### A numerical search through crystals of space group R-3m for a wanted elastic constant C12

Which of 10 crystals of space group R-3m has an elastic constant C12 of 46.74 GPa, within 5.00 GPa? I calculate the elastic constant C12 candidate by candidate with PET-MAD-S 1.6 in UPET 0.3.1. For each candidate the mean nearest-neighbour distance is available from earlier calculations and is listed here.

\begin{tabular}{lr}
\hline
candidate & mean nearest-neighbour distance (Å) \\
\hline
Ta3WC4 & 2.210 \\
Sr2PBr & 3.092 \\
Cs2ClF & 3.159 \\
NbGaS4 & 2.553 \\
SnPb6S7 & 2.976 \\
Zr2SeC & 2.454 \\
Ga2TeS & 2.739 \\
In2Ag3 & 2.828 \\
Ti2Ta3V2C7 & 2.160 \\
Zr2Nb2CN3 & 2.241 \\
\hline
\end{tabular}

Earlier results for crystals of space group R-3m show that those with a larger mean nearest-neighbour distance mostly have a lower elastic constant C12. I use this to guide the choice of the next candidate.

I start with Zr2SeC. Its elastic constant C12 comes out as 74.25 GPa. Too high. The next candidate has a larger mean nearest-neighbour distance: Ga2TeS (2.739 Å). The result is 45.57 GPa. The result is close enough to 46.74 GPa, so this crystal is my answer.